The question is which of these 12 crystals that contain niobium has an effective electron mass of 0.650 mₑ, within 0.050 mₑ. The effective electron mass is calculated with PBE in VASP 6.6.1, one candidate at a time.

The table lists the band gap for each candidate, as obtained in earlier calculations.

| candidate | band gap (eV) |
|---|---|
| Na6TaNbO16 (C2) | 2.714 |
| SrNbAsO6 (P312) | 2.270 |
| TaNbO5 (Cmcm) | 1.328 |
| AgNbO3 (cubic perovskite) | 1.405 |
| NbPO5 (P4/nmm) | 3.257 |
| BaNb2Bi2O11 (R-3m) | 0.726 |
| LaMg2NbO6 (C2/m) | 2.985 |
| LaYNb2O8 (P2) | 3.384 |
| NaLiNb2S6 (R3) | 0.908 |
| NbAgWO6 (R3) | 1.921 |
| TaNbAs2O10 (Pm) | 1.322 |
| NbPb2BiO6 (Pmm2) | 1.594 |

For crystals that contain niobium, earlier results link a larger band gap to a larger effective electron mass in most cases. This is used to pick the next candidate. For LaYNb2O8, the first candidate, the result is 1.924 mₑ. The last result lies above the target. Going to a smaller band gap, the choice is TaNbAs2O10 with 1.322 eV, giving 0.914 mₑ. A linear estimate from the last two points places the target near a band gap of 0.783 eV. The nearest candidate left is BaNb2Bi2O11 (0.726 eV), which gives 0.347 mₑ. Linearly, the last two results point to a band gap near 1.044 eV. The next candidate is NaLiNb2S6, whose band gap of 0.908 eV is nearest, and it gives 0.607 mₑ. That matches the target within the tolerance, so the search stops with this crystal.